**Searching crystals that contain carbon for a target density**

The task is to find a crystal with a density of 11.2 g/cm³, within 0.3 g/cm³, among 14 crystals that contain carbon. Calculations run one by one with MACE-MPA-0 in MACE 0.3.16. Each candidate's mean atomic mass is known in advance:

```json
[
  {"candidate": "TaNb2C3", "structure": "P-3m1", "mean atomic mass (u)": 67.13},
  {"candidate": "ScMnBC", "structure": "P4mm", "mean atomic mass (u)": 30.68},
  {"candidate": "Ti4CN3", "structure": "Pmmm", "mean atomic mass (u)": 30.69},
  {"candidate": "HfMo2CN2", "structure": "P-3m1", "mean atomic mass (u)": 68.40},
  {"candidate": "Si3GeC2", "structure": "Cmc2_1", "mean atomic mass (u)": 30.15},
  {"candidate": "AlFe3C", "structure": "Pm-3m", "mean atomic mass (u)": 41.31},
  {"candidate": "HfNb2CN2", "structure": "I4/mmm", "mean atomic mass (u)": 67.39},
  {"candidate": "MgSiSeC", "structure": "R3m", "mean atomic mass (u)": 35.84},
  {"candidate": "Si5Ge4C", "structure": "Imm2", "mean atomic mass (u)": 44.30},
  {"candidate": "Zr2Hf2CN3", "structure": "R-3m", "mean atomic mass (u)": 74.18},
  {"candidate": "TiAlWC", "structure": "R3m", "mean atomic mass (u)": 67.67},
  {"candidate": "VWCN", "structure": "P3m1", "mean atomic mass (u)": 65.20},
  {"candidate": "Si3C", "structure": "R3m", "mean atomic mass (u)": 24.07},
  {"candidate": "GeC", "structure": "R-3m", "mean atomic mass (u)": 42.32}
]
```

The search relies on earlier results for crystals that contain carbon. In these, the density is mostly higher where the mean atomic mass is higher.

1. Starting candidate: Ti4CN3, with 5.3 g/cm³.
2. The value is too low, so the search moves to a higher mean atomic mass. VWCN has 65.20 u, and its result is 11.3 g/cm³.

This is the crystal that was looked for. The search ends here.